We are given 12 crystals that contain aluminium and need one with an electronic permittivity of 9.1, to within 0.2. Candidates are calculated one by one using PBE in the unnamed plane-wave code.

Earlier calculations give the following values of band gap for the candidates.

```
candidate    structure  band gap (eV)
ScAlGaInN4          Pm          1.914
GaAlN2           P-4m2          2.645
CsAlBrF2          Imm2          2.888
YAlO3         P6_3/mmc          3.576
YAl2N3           P-3m1          0.652
Sc2AlN3           Immm          0.525
Sc2AlN3           C2/m          0.528
AlInP2           P-4m2          1.567
Y2Al2GaInN6         P1          2.293
Al3GaS6             R3          1.861
AlB2N3              R3          4.953
Al2Ga3BP6           Cm          1.224
```

Here we rely on earlier results for crystals that contain aluminium, in which a larger band gap mostly goes together with a lower electronic permittivity. To start, we take ScAlGaInN4, which gives 6.3. Too low, then. Next is Sc2AlN3 (Immm), whose band gap of 0.525 eV is smaller, and it yields 9.1. Here we have found the crystal in question, and no further run is needed.